# Finding the pressure that gives ZrSe2 (CdI2 type) a target density

I wanted to find the pressure at which ZrSe2 (CdI2 type) has a density of 6.143 g/cm³, give or take 0.040 g/cm³, and used LDA in CP2K to get there. The only settings I can do runs at are 0, 1.5, 3 and 4.5 GPa.

I started at 3 GPa and got 6.212 g/cm³.

At this point the value is too high. Since pressure raises the density, I moved to 1.5 GPa, which gave 6.026 g/cm³.

Between the neighbouring settings 1.5 GPa and 3 GPa, the result crosses 6.143 g/cm³, yet both miss the tolerance. The best I have is 3 GPa, at 6.212 g/cm³. If you draw a straight line between the two, it reaches 6.143 g/cm³ at about 2.4 GPa.